## Adjusting biaxial strain in the (0001) plane to reach a chosen band gap in AlN (wurtzite)

Goal: a band gap of 4.41 eV (tolerance 0.04 eV) for AlN (wurtzite), by adjusting the biaxial strain in the (0001) plane. Method: PBE+D3(BJ) in VASP. My runs are restricted to a fixed set of settings, namely -2, -1, 0, +1 and +2 %.

Starting point: 0 %, result 4.23 eV.

With the value too low and only one run done, I chose -2 % as a probe. It gave 4.58 eV.

From a straight line through the last two runs I expected the target near -1.0 %. The run at -1 %, the nearest setting, gave 4.44 eV.

The result lies within the tolerance of the target, so no further runs are needed.